This example searches among 12 crystals of four elements. The goal is a minimum direct gap of 2.497 eV, within 0.100 eV. Each run calculates one candidate with MGGAC in VASP. Before these calculations, the structures had been relaxed with PBEsol. For every candidate we already know the mean atomic mass. The table gives it.

```
candidate           mean atomic mass (u)
Mg2ZnCdTe4 (Cm)                    92.10
Li3NbTe3Se (R3m)                   71.94
InTlAu2S4 (P222_1)                105.17
NbCu3Te3Se (R3m)                   93.16
Mg2ZnHgTe4 (Cm)                   103.12
Mg2ZnPbTe4 (Cm)                   103.95
NbAg3Te3Se (R3m)                  109.79
NbAu3Te3Se (R3m)                  143.20
ScInAu2S4 (P222_1)                 85.24
ZrHfMo4O16 (C2/m)                  41.34
ZrWMoO8 (Cm)                       45.36
GaInAu2S4 (P222_1)                 88.34
```

To choose, we look at earlier results for crystals of four elements. There, a smaller minimum direct gap mostly goes with a higher mean atomic mass. The first candidate is ScInAu2S4. Its minimum direct gap comes out as 1.720 eV. The value falls short of the target. Next is Li3NbTe3Se, with a lower mean atomic mass, namely 71.94 u. The calculation gives 2.435 eV. This matches the target of 2.497 eV, so this crystal is the answer.